## The strain along [010] under uniaxial stress at which ReW3 (Immm) reaches a target uniaxial stress

We look for the strain along [010] under uniaxial stress that brings the uniaxial stress of ReW3 (Immm) to 2.9 GPa within 0.6 GPa, calculating with PBEsol in Quantum ESPRESSO. The possible settings for a run are limited to -1.6, -0.8, +0.8 and +1.6 %, so the answer has to be found among these values.

At -1.6 %, the starting point, the calculation gives -6.5 GPa.

Because more stretching needs more tensile stress, a result that is too low tells us which side to search next. The protocol takes -0.8 % and obtains -3.2 GPa.

A straight line through the last two runs reaches the target at about +0.68 %. The nearest available setting is +0.8 %, which gives 3.0 GPa.

The result lies close enough to the target of 2.9 GPa, and the search stops after three runs.

The table below lists all runs described above, in the order in which they were carried out.

```
strain (%),uniaxial stress (GPa)
-1.6,-6.5
-0.8,-3.2
0.8,3.0
```